Selecting one of the crystals that contain cobalt by its maximum zone-centre phonon frequency without LO shift

Among 12 crystals that contain cobalt, I looked for one with a maximum zone-centre phonon frequency without LO shift of 224.8 cm⁻¹ (within 4.0 cm⁻¹), calculating candidates one by one with EAM in LAMMPS. For each candidate, the mean nearest-neighbour distance from earlier calculations is as follows.

| candidate | mean nearest-neighbour distance (Å) |
|---|---|
| CoAg3 (Cmmm) | 2.66 |
| Fe2Co3Ni (Cm) | 2.44 |
| TaCo (CsCl type) | 2.64 |
| Co2CuPt (Pmmm) | 2.53 |
| CoCu3 (P6_3/mmc) | 2.53 |
| Fe2CoNi (Pmm2) | 2.51 |
| FeCoNi (Pmm2) | 2.50 |
| Co2Au3 (R-3m) | 2.67 |
| FeCo3 (C2/m) | 2.51 |
| CoCu3 (Cu3Au type) | 2.54 |
| TaCoCu (Cmcm) | 2.51 |
| Co2NiPd (Pmmm) | 2.52 |

The choice of the next candidate is guided by earlier results for crystals that contain cobalt, in which a larger mean nearest-neighbour distance mostly coincided with a lower maximum zone-centre phonon frequency without LO shift. For the first candidate, Fe2Co3Ni, the maximum zone-centre phonon frequency without LO shift comes out as 320.1 cm⁻¹. That is too high, so the next candidate should have a larger mean nearest-neighbour distance: CoCu3 (Cu3Au type), at 2.54 Å. It gave 289.3 cm⁻¹. Since the result is above the target, I chose a crystal with a larger mean nearest-neighbour distance, namely TaCo (2.64 Å), which gave 223.1 cm⁻¹. The result agrees with 224.8 cm⁻¹, which identifies this crystal as the one sought.